Finding the pressure that gives H2C6S2I2O (P-1) a chosen density

We want to find the pressure at which the density of H2C6S2I2O (P-1) comes to 3.071 g/cm³, to within 0.030 g/cm³, and use r2SCAN+D3(BJ)-ATM calculations in the unnamed plane-wave code for this purpose. Runs exist for 0, 1.5, 3 and 4.5 GPa and for no other settings, so the question has to be answered on this grid.

At 1.5 GPa, the starting point, the result is 3.342 g/cm³. Our current result is too high. We know from physics that pressure raises the density. This points to 0 GPa as the next setting, and the calculation gives 3.055 g/cm³. With this value inside the tolerance, the search is complete after two runs. If we interpolate between the runs, the value 3.071 g/cm³ itself is reached at roughly 0.08 GPa.